A target formation energy among crystals of three elements

We look for a crystal among 13 crystals of three elements whose formation energy is -1.83 eV/atom, to within 0.06 eV/atom. Each candidate is calculated in turn, using PBE+D3(BJ) in SIESTA 5.4.2.

The candidates and their volumes per atom, known from earlier calculations, are shown in the table below.

| candidate | structure | volume per atom (Å³) |
|---|---|---|
| K2AuP | Cmcm | 26.7 |
| Ga2TeSe | P-6m2 | 27.9 |
| Al2PN | P3m1 | 15.0 |
| AlGa4As5 | R3m | 23.4 |
| MgSiN2 | Pna2_1 | 10.7 |
| Li2CuBr3 | P-3m1 | 19.5 |
| Mg4H5F3 | Imm2 | 10.5 |
| MgGeO3 | R32 | 10.0 |
| CsAgO | I4/mmm | 27.1 |
| Mg3Zn2Se5 | Immm | 19.5 |
| ZnIn2Se4 | Aem2 | 27.0 |
| Li2SO4 | P2_1/c | 11.7 |
| CsAsO2 | Pbcm | 22.0 |

Among crystals of three elements, a larger volume per atom mostly goes with a higher formation energy. The search uses this rule to choose the next candidate.

The calculation for Ga2TeSe comes first. It yields -0.43 eV/atom. The result exceeds the target. So we choose Li2SO4, whose volume per atom is smaller at 11.7 Å³. Its result is -1.86 eV/atom. The tolerance is met by this crystal. The search took two runs in total.